Aim: among 9 crystals that contain mercury, find one with a transverse speed of sound of 2.727 km/s, within 0.050 km/s. Candidates are calculated one by one with PET-OMat-S in UPET. Each candidate's mean atomic mass is known beforehand and listed below.

```json
[
  {"candidate": "CdHg5Te6 (Pm)", "mean atomic mass (u)": 156.7},
  {"candidate": "Be3HgSeS3 (P3m1)", "mean atomic mass (u)": 50.3},
  {"candidate": "MgHg2S3 (Imm2)", "mean atomic mass (u)": 86.9},
  {"candidate": "ZnCd2Hg2Se5 (Imm2)", "mean atomic mass (u)": 108.6},
  {"candidate": "AgHgPd2 (C2/m)", "mean atomic mass (u)": 130.3},
  {"candidate": "Ca2Hg2SbAs (P4mm)", "mean atomic mass (u)": 113.0},
  {"candidate": "Mg5HgTe4Se2 (P3m1)", "mean atomic mass (u)": 82.5},
  {"candidate": "NaSrInHg (P4/mmm)", "mean atomic mass (u)": 106.5},
  {"candidate": "Cd6HgTe7 (R3m)", "mean atomic mass (u)": 126.3}
]
```

The choice is guided by earlier results for crystals that contain mercury: a higher mean atomic mass has mostly come with a lower transverse speed of sound. First up is ZnCd2Hg2Se5, at 1.626 km/s. The result is too low. Next comes Be3HgSeS3, whose mean atomic mass is lower (50.3 u). It gives 2.804 km/s. To come down, the next choice is Mg5HgTe4Se2, whose mean atomic mass of 82.5 u is higher. It gives 1.712 km/s. Outcome: none. By the search rule and the results so far, the mean atomic mass should lie between 50.3 u and 82.5 u. No remaining candidate has a mean atomic mass in that interval. The nearest value came from Be3HgSeS3 (2.804 km/s).